## Si3Ge3N8 (C2): setting minimum direct gap by biaxial strain in the (010) plane

At which biaxial strain in the (010) plane does Si3Ge3N8 (C2) reach a minimum direct gap of 2.68 eV, within 0.02 eV? Runs with PBEsol in SIESTA 5.4.2 answer this. These calculations start from structures relaxed with PBE. The available settings are -2.4, -1.2, 0, +1.2 and +2.4 %, and no others can be run.

The first calculation, at 0 %, returns 2.80 eV. Result too high, direction unknown. At +2.4 %: 2.50 eV. The last two runs put the target at about +1.0 % on a straight line. The closest setting, +1.2 %, gives 2.67 eV. The target is met within tolerance after three runs. No further runs.